This section determines the share of Te replaced by Se at which the density of Te (Pm-3m) reaches 6.41 g/cm³, within 0.04 g/cm³. The question is answered by calculations with PBEsol in VASP 6.6.1. Calculations can be performed only at the following settings: 0, 37.5, 62.5, 87.5 and 100 %.

The search begins at 87.5 %, where the result is 6.18 g/cm³. The value falls short of the target, but one run gives no indication of the direction to take. A second run at 37.5 % gives 6.58 g/cm³. A straight line fitted to the last two values meets the target at approximately 59 %. The run at 62.5 %, the setting closest to this estimate, returns 6.42 g/cm³. The target is thereby reached within the tolerance, and the search closes after three runs.

The complete set of runs is given in the table below, in chronological order.

| share replaced (%) | density (g/cm³) |
|---|---|
| 87.5 | 6.18 |
| 37.5 | 6.58 |
| 62.5 | 6.42 |